Finding the biaxial strain in the (001) plane at which GdBi2ClO4 (P4/mmm) reaches the wanted volume per atom

This report tracks a search for the biaxial strain in the (001) plane that brings the volume per atom of GdBi2ClO4 (P4/mmm) to 16.57 Å³ within 0.03 Å³, using HSE06 in the unnamed code. The available settings are limited to -3, -2, -1 and 0 %.

Run 1 at 0 % gives 17.01 Å³.
The value so far is too high. Since stretching a crystal usually gives it more volume, the next run used -1 %, which gave 16.78 Å³.
The last two runs, joined by a straight line, point to about -1.9 %. The nearest setting available is -2 %, which gives 16.56 Å³.
The result meets the target of 16.57 Å³ within tolerance, and the search is complete.